This search goes through 8 crystals of space group R-3m that contain palladium one at a time, calculating the Fermi velocity with PBE in GPAW, until one reaches 3.6 ×10⁵ m/s within 0.1 ×10⁵ m/s. From earlier work, the mean nearest-neighbour distance of each candidate is as follows.

```
candidate  mean nearest-neighbour distance (Å)
CoPd                                    2.6513
TiPd                                    2.7680
CoPdSe2                                 2.3772
MnPd                                    2.6999
FePd                                    2.6836
NiPd                                    2.6293
PdPt                                    2.7885
AuPd                                    2.8626
```

Among crystals of space group R-3m that contain palladium, a larger mean nearest-neighbour distance has mostly gone with a higher Fermi velocity in earlier results. The search uses this as a guide. The calculation for CoPdSe2, the first candidate, gives 2.4 ×10⁵ m/s. Since that is too low, CoPd is run next for its larger mean nearest-neighbour distance (2.6513 Å). It gives 3.4 ×10⁵ m/s. By a linear estimate the target sits at a mean nearest-neighbour distance of about 2.7061 Å, so the next candidate is MnPd, with 2.6999 Å, the nearest of those left. Result: 4.8 ×10⁵ m/s. Linear estimate from the last two results: a mean nearest-neighbour distance of about 2.6582 Å. The closest remaining candidate is FePd, at 2.6836 Å, which gives 3.7 ×10⁵ m/s. This is the crystal we were looking for, so the search stops here.